Calculations with rev-vdW-DF2 in CP2K 2026.2 were used to locate the share of Ga replaced by Al at which the formation energy of Nb3Ga3N8 (Pm) came to −0.78 eV/atom, within 0.02 eV/atom. Only the settings 0, 33.3, 66.7 and 100 % were available for the calculations.

A first calculation was performed at 100 % and yielded −1.09 eV/atom.

An extreme setting was used first, and its result was too low. This left settings on one side only. Of these, 66.7 % was calculated next, with a result of −0.93 eV/atom.

Drawing a straight line through the last two points gave an estimate of about 35 %. The nearest available setting was 33.3 %, which gave −0.78 eV/atom.

The result was accordingly accepted as matching the target of −0.78 eV/atom, and the search was stopped.